**A search over pressure for a chosen mean nearest-neighbour distance of AlRh (CsCl type)**

Calculations with PBEsol in the unnamed code were used to determine at which pressure the mean nearest-neighbour distance of AlRh (CsCl type) came to 2.5700 Å, within 0.0010 Å. Only the settings 0, 1.5, 3, 4.5 and 6 GPa were available for the runs.

The first value obtained, at 0 GPa, was 2.5736 Å. The value so far was too high. Since pressure usually brings the atoms closer together, the next run used 1.5 GPa, which gave 2.5677 Å. The target of 2.5700 Å lay between the results for 0 GPa and 1.5 GPa, which were neighbouring settings, but neither result was within the tolerance. The closer of the two was 1.5 GPa, with 2.5677 Å. A straight line between the two results reached the target at about 0.9 GPa.